# Ionisation energy as the selection criterion among films that contain magnesium

The target was an ionisation energy of 5.824 eV, within 0.090 eV, among 12 films that contain magnesium. Calculations used PBEsol in SIESTA, one candidate at a time.

Each candidate's band gap, as obtained in earlier calculations, is given in the following table.

```
candidate         crystal structure                    film  band gap (eV)
Mg3ZnO4(010)                   C2/m                   4.5 Å            0.7
Sr2MgH5Br(10-10)                  –  9 Å, Br at the surface            2.0
MgCdS2(11-20)                  P3m1                   8.2 Å            2.6
MgCd2S3(11-20)                 P3m1                   6.1 Å            2.4
Mg5Te2S3(100)                 I-4m2                   8.6 Å            2.3
MgSnO2(010)                  P2_1/m                   5.3 Å            1.5
MgZn3O4(100)                   Imm2                   6.9 Å            1.5
MgCdTe2(11-20)                  R3m                   7.0 Å            2.0
Sr2MgH6(10-10)                    –   9 Å, H at the surface            2.0
Sr2MgH5Cl(10-10)                  –  9 Å, Cl at the surface            2.1
MgZnCdO3(11-20)                P3m1                   9.3 Å            0.7
Mg2SiO4(010)                   Pbam                   4.4 Å            2.9
```

Earlier data on films that contain magnesium linked a larger band gap with a higher ionisation energy in most cases. This relation, limited to films that contain magnesium, directed the search.

The search began with MgSnO2(010), which gave 4.336 eV. Too low. A larger band gap was sought, and MgCdS2(11-20), at 2.6 eV, gave 6.313 eV. A straight line through the last two results put the target at a band gap of about 2.3 eV. Of the remaining candidates, Mg5Te2S3(100) came nearest (2.3 eV) and gave 5.468 eV. A linear estimate from the last two results placed the target near a band gap of 2.4 eV. The closest candidate left was MgCd2S3(11-20), at 2.4 eV, which gave 5.997 eV. Across four runs, the closest result was 5.997 eV, obtained for MgCd2S3(11-20). The search rule and these results indicated that the wanted crystal should have a band gap between 2.3 eV and 2.4 eV. None of the untried candidates fell between these values, so the search ended without a match.